## Selecting a crystal from crystals of two elements by its band gap

Which of 15 crystals of two elements has a band gap of 6.21 eV, within 0.20 eV? I calculate the band gap with HSE06+D3(BJ) in VASP 6.6.1, one candidate at a time. Before these calculations, I relaxed the crystal structures with PBE. The table below lists the mean atomic mass of each candidate, which is already known.

```
candidate    structure  mean atomic mass (u)
SiS2             I-42d                    31
BaSe         rock salt                   108
HgSe       zinc blende                   140
AlP        zinc blende                    29
MgO          rock salt                    20
SiO2             Fd-3m                    20
CuI           wurtzite                    95
NaI          rock salt                    75
Ge3N4           P6_3/m                    39
GeO2            rutile                    35
SrTe         rock salt                   108
CuCl          wurtzite                    49
CaSe         rock salt                    60
MgSe         rock salt                    52
SrSe         rock salt                    83
```

Earlier results for crystals of two elements show that those with a higher mean atomic mass mostly have a smaller value of band gap. I use this to choose the next candidate.

First I calculate SrTe and get 2.53 eV.

Since this falls short, the next candidate should have a lower mean atomic mass. I choose SiS2, at 31 u, and get 4.35 eV.

That is too low, so I take a crystal with a lower mean atomic mass next: MgO, whose mean atomic mass is 20 u. It gives 6.15 eV.

This is the crystal I was looking for, so the search ends here.